We search for the biaxial strain in the (001) plane that brings the mean nearest-neighbour distance of Pt3IrSi4 (Pm) to 2.4174 Å, with a tolerance of 0.0008 Å. Each run uses PBE in VASP 6.6.1. The choice of settings is limited to -2.25, -1.5, -0.75 and 0 %.

A first run at −0.75 % returns 2.4220 Å. It is known that stretching a crystal usually moves its atoms apart. The value so far is too high, so the next run uses −2.25 %, with a result of 2.4150 Å. The last two runs define a line that meets the target near −1.74 %. Running at −1.5 %, the nearest setting, gives 2.4188 Å. Between the neighbouring settings −2.25 % and −1.5 % the result passes the target of 2.4174 Å, yet neither falls within the tolerance. The closer one is −1.5 %, at 2.4188 Å. By linear interpolation the target would be reached at about −1.78 %.